The target is a minimum direct gap of 5.00 eV for Y2O3 (P-42_1c), with a tolerance of 0.01 eV. The setting varied is the biaxial strain in the (110) plane. Each run uses HSE06@PBE in GPAW 26.7.0. The crystal structures were relaxed beforehand with r2SCAN. Only the settings 0, +0.8, +1.6 and +2.4 % were available for the runs.

At +2.4 %, the calculation yields 4.90 eV. Since the first setting lies at one end of the range, a result that is too low leaves only one side open. The search moves to +1.6 %. This run gives 4.94 eV. The last change helped but was not enough. The next setting is +0.8 %, which gives 4.97 eV. A linear estimate from the last two points puts the target near 0.00 %. We run at 0 %, the closest setting available. The result is 5.00 eV. This is close enough to the target value of 5.00 eV. The search therefore ends.